### Setting the share of S replaced by Se to reach a target volume per atom in HgS (Pnma)

We sought the share of S replaced by Se at which the volume per atom of HgS (Pnma) reaches 27.20 Å³, within 0.10 Å³. The volume per atom was calculated with rev-vdW-DF2 in VASP. Only 0, 25, 50, 75 and 100 % are available as settings for the runs.

At 25 %, the result is 25.48 Å³. The value falls short of the target. A second run at 50 % gives 26.05 Å³.

The target was not yet reached, so we went on to 75 %. It gives 26.68 Å³. A straight line through the last two runs reaches the target at about 96 %. The nearest available setting is 100 %, which gives 27.17 Å³. This is within the tolerance, and the search ends.